We want to find the biaxial strain in the (001) plane at which MgO (rock salt) has a band gap of 5.424 eV, to within 0.020 eV. The calculations are done with r2SCAN in GPAW. The runs can only be carried out at the following settings: -1.6, -0.8, 0, +0.8 and +1.6 %.

The starting point is 0 %, with a result of 5.679 eV.
That is too high. With one run we cannot tell which way to go, so a second run is made at -0.8 %. It gives 5.773 eV.
A straight line through the last two runs reaches the target at about +2.17 %. The nearest available setting is +1.6 %, which gives 5.431 eV.
That is close enough to the target, and no further run is needed.